To find the biaxial strain in the (001) plane at which SrTl2PbI6 (C2/m) has a density of 5.914 g/cm³ (within 0.020 g/cm³), I ran a series of r2SCAN calculations with VASP 6.6.1. We can run the calculation at -4.5, -3, -1.5 and 0 % and at no other setting.

The search begins at 0 %, which gives 5.648 g/cm³. At this point the result is too low. We know that stretching a crystal usually lowers its density, so the search moves to -3 %, and that run gives 5.848 g/cm³. From a straight line through the last two runs, the target should be met at around -4.0 %. The closest setting is -4.5 %, and it gives 5.952 g/cm³. The search ends without a match. Between -4.5 % and -3 %, two adjacent settings, the result passes through 5.914 g/cm³, but neither falls within the tolerance. The nearer of the two is -4.5 %, giving 5.952 g/cm³, and a linear estimate places the target near -4.0 %.